The formation energy is to be calculated with PBEsol in Quantum ESPRESSO 7.5, one crystal at a time, until one of 11 crystals that contain gallium is found with a value of -0.4312 eV/atom, within 0.0900 eV/atom.

For each candidate, the table lists the volume per atom obtained in earlier calculations.

| candidate | structure | volume per atom (Å³) |
|---|---|---|
| GaBAsN | R3m | 12.725 |
| Ti3GaO6 | R3 | 10.155 |
| GaAlN2 | Pmn2_1 | 10.929 |
| AlGaIn2P4 | R3m | 22.789 |
| AlGaO3 | R3c | 9.072 |
| Sc6GaN7 | R-3m | 10.884 |
| Ga3InP4 | R3m | 21.349 |
| Sr2TaGaO6 | P4/mbm | 12.210 |
| VGaO2 | R-3m | 10.752 |
| AlGa2AsN2 | C222_1 | 14.268 |
| Ga2InAs3 | P3m1 | 24.531 |

In earlier results for crystals that contain gallium, those with a larger volume per atom mostly also had a higher formation energy. This trend is used to decide which candidate to try next. Starting with AlGaO3, the calculated formation energy is -2.5141 eV/atom. The value is too low, so the search turns to a larger volume per atom: Ga3InP4, at 21.349 Å³, gives -0.3304 eV/atom. The value is too high. We move to a smaller volume per atom and take AlGa2AsN2 (14.268 Å³), which gives -0.4346 eV/atom. That is within the tolerance, so this is the crystal the search was meant to find.